The mean nearest-neighbour distance of crystals that contain silicon and a search for a set value

Which of 12 crystals that contain silicon has a mean nearest-neighbour distance of 2.6024 Å, within 0.0200 Å? The mean nearest-neighbour distance is calculated with r2SCAN in GPAW, one candidate at a time.

Known values of the mean atomic mass for the candidates are listed here.

```
candidate          mean atomic mass (u)
Na2SrSiS4 (I-42m)                    36
SiGe2 (C222_1)                       58
Si3Ge5 (Pmm2)                        56
SiGe (Amm2)                          50
SiSe2 (I-42d)                        62
TiMoSiC (R3m)                        46
SiSn3 (P6_3mc)                       96
Hf2SiC (Imm2)                        99
WSiGe (Cmcm)                         95
W3Si5Ge (Fmm2)                       85
ZrPt6Si6 (P6/mmm)                   110
NaSiNO (R3m)                         20
```

Guide for the search: in earlier results for crystals that contain silicon, a higher mean atomic mass mostly came with a larger mean nearest-neighbour distance.

1. The calculation for TiMoSiC, the first candidate, gives 2.2451 Å.
2. Below the target: the next choice is W3Si5Ge, with a higher mean atomic mass of 85 u, giving 2.5930 Å.

That meets the tolerance. The search ends here after two runs.